**Screening crystals that contain aluminium by band gap**

Among 15 crystals that contain aluminium, I looked for one with a band gap of 1.807 eV, within 0.090 eV, calculating the band gap with LDA in CP2K 2026.2 for one candidate at a time. From earlier calculations, the formation energy of every candidate is already known. The values are as follows.

| candidate | formation energy (eV/atom) |
|---|---|
| Al2Ga3As3P2 (R3m) | -0.44 |
| Al2SnPbO6 (P-3m1) | -2.17 |
| Ti2Al3C4 (P6_3/mmc) | -0.45 |
| AlGaIn2Sb4 (Pm) | -0.12 |
| Al4Ga4P7N (Cm) | -0.51 |
| La2AlGaO6 (C2/m) | -3.32 |
| Al3Ga2InN6 (P31m) | -1.16 |
| AlIn4Sb4As (P4mm) | 0.08 |
| Al4CoNi3Si4 (Cm) | -0.50 |
| YAlBN3 (P3m1) | -1.05 |
| Al2GaInP4 (Pmm2) | -0.47 |
| AlGa2Sb4As (P-4m2) | 0.03 |
| Al4TeSeS2 (Pm) | -0.67 |
| ZrAl2PbO6 (I-42m) | -2.89 |
| AlCuTe2 (Amm2) | -0.09 |

Among crystals that contain aluminium, a higher formation energy has mostly gone together with a smaller band gap in earlier results, and this guided the search.

I began with AlGaIn2Sb4, whose band gap came out as 0.000 eV.

Since this falls short of the target, I turned to a crystal with a lower formation energy, namely Al2SnPbO6 (-2.17 eV/atom), and obtained 0.000 eV.

This value is too low. A lower formation energy was called for, so I chose La2AlGaO6, at -3.32 eV/atom, which gave 3.761 eV.

On a straight line through the two latest results, the target corresponds to a formation energy of about -2.72 eV/atom. Among the remaining crystals, ZrAl2PbO6 is closest at -2.89 eV/atom. It gave 1.819 eV.

That result identifies the crystal I was looking for, and no further candidates were examined.